# Value of biaxial strain in the (001) plane giving a required minimum optical phonon frequency for ThO2 (fluorite)

Sought: the biaxial strain in the (001) plane at which ThO2 (fluorite) has a minimum optical phonon frequency of 301.5 cm⁻¹, within 2.0 cm⁻¹. Calculated with PBEsol+D3(BJ)-ATM in the unnamed code. No settings other than -2, -1, 0, +1 and +2 % are available for runs.

The search starts at 0 %, with a result of 291.2 cm⁻¹. Too low. With one run the direction is unknown, so a second run is made at +1 %: 279.7 cm⁻¹.

A linear estimate through the last two results gives about -0.9 %. Nearest available is -1 %: 301.9 cm⁻¹. This is within the tolerance. The search is complete after three runs.